Finding a target electron affinity among films with (11-20) faces

We search among 13 films with (11-20) faces for one whose electron affinity equals 4.10 eV to within 0.10 eV. Each candidate is calculated in turn, using PBE0@PBE in GPAW 26.7.0. It should be kept in mind that the geometries come from a prior relaxation with PBE.

From earlier calculations, we know the band gap of each candidate. The values are collected in the table below.

| candidate | crystal structure | film | band gap (eV) |
|---|---|---|---|
| SiC(11-20) | wurtzite | 4.6 Å, H-capped | 5.42 |
| LaLuO3(11-20) | P3m1 | 7.5 Å | 5.08 |
| MgPbSeS(11-20) | R3m | 6.1 Å | 2.10 |
| AlInAs2(11-20) | R3m | 8.4 Å | 2.46 |
| CdPbSeS(11-20) | R3m | 4.2 Å | 3.41 |
| InAlN2(11-20) | P3m1 | 10.0 Å | 2.63 |
| AgBiAsI(11-20) | P3m1 | 8.5 Å | 1.70 |
| ZnCdSeS(11-20) | P3m1 | 8.2 Å | 3.52 |
| Zn2TeSe(11-20) | R3m | 4.2 Å | 3.94 |
| ZrCdSeC(11-20) | P3m1 | 8.0 Å | 2.17 |
| AlP(11-20) | wurtzite | 7.8 Å | 3.32 |
| BaMg2P2(11-20) | P-3m1 | 8.8 Å | 2.85 |
| ZnCd2SeS2(11-20) | P3m1 | 6.2 Å | 3.38 |

Among films with (11-20) faces, a larger band gap has mostly gone together with a smaller electron affinity in earlier results, and the search uses this to decide which candidate to try. The search begins with ZrCdSeC(11-20), which yields 3.09 eV. That result is too low, so a crystal with a smaller band gap comes next: AgBiAsI(11-20), whose band gap is 1.70 eV. It gives 4.15 eV. With that, the search is over, since this crystal matches the target within the tolerance after two runs.